**Cs2Tl2Br3Cl3 (Fmm2): strain along [010] under uniaxial stress required for a target uniaxial stress**

Search over the strain along [010] under uniaxial stress for Cs2Tl2Br3Cl3 (Fmm2), target uniaxial stress −0.368 GPa, tolerance 0.040 GPa. Method MACE-MPA-0, program MACE. The calculations can be done at -1.6, -0.8, +0.8 and +1.6 % and at no other settings.

Starting at +1.6 %, the result is 0.336 GPa. With the value too high, +0.8 % is taken next, since more stretching needs more tensile stress. Obtained: 0.174 GPa. A linear estimate gives about −1.88 %. Run at −1.6 %, nearest possible: −0.391 GPa. That meets the target −0.368 GPa within tolerance. Search stopped after three runs.